Selecting from crystals that contain hafnium by density of states near the Fermi level

The task is to find, among 13 crystals that contain hafnium, a crystal with a density of states near the Fermi level of 0.62 states/eV per atom, within 0.03 states/eV per atom. Each candidate is calculated in turn with PBEsol in VASP. From earlier calculations we already know the volume per atom of each candidate:

\begin{tabular}{lrr}
\hline
candidate & structure & volume per atom (Å³) \\
\hline
HfTiRuN3 & Imm2 & 10.6 \\
Hf5Ge2SnC2 & R3m & 19.9 \\
HfMnB & P-62m & 12.0 \\
CaLa2HfZn4 & R-3m & 22.6 \\
CaHf2Pb2 & P4/nmm & 27.4 \\
HfTaWN3 & Imm2 & 10.7 \\
Hf2Nb3C2N3 & C2/m & 11.1 \\
ZrHfC2 & P4/mmm & 12.5 \\
ZrHfCo4Si4 & C2/m & 13.1 \\
HfTa2NbC4 & I4/mmm & 11.2 \\
ZrHf2Ti2N5 & I4/mmm & 10.7 \\
HfWSi2 & Pmc2\_1 & 15.3 \\
SrHfPb2O6 & Fm-3m & 16.2 \\
\hline
\end{tabular}

We let earlier results for crystals that contain hafnium guide the choice. In those, the ones with a larger volume per atom mostly have a higher density of states near the Fermi level.

We start with HfTa2NbC4, whose density of states near the Fermi level comes out as 0.29 states/eV per atom. That is too low, so the next candidate should have a larger volume per atom: SrHfPb2O6, with 16.2 Å³. It gives 1.26 states/eV per atom. The last two results, joined by a straight line, call for a volume per atom of about 12.9 Å³. We take ZrHfCo4Si4, the nearest remaining match at 13.1 Å³, and get 0.52 states/eV per atom. With the result below the target, the next choice is HfWSi2, which has a larger volume per atom of 15.3 Å³. Its result is 0.60 states/eV per atom. That meets the target of 0.62 states/eV per atom, and this crystal is the one we were after.